At which biaxial strain in the (0001) plane does the density of AlIn2Sb2As (P3m1) reach 4.873 g/cm³, within 0.010 g/cm³? PBE calculations in the unnamed code answer this. Calculations are limited to the settings -1.6, -0.8, 0, +0.8 and +1.6 %.

The first run, at 0 %, gives 4.982 g/cm³. The value so far is too high. Since stretching a crystal usually lowers its density, the next setting is +1.6 %, which gives 4.868 g/cm³. The result is close enough to 4.873 g/cm³, and the search ends here.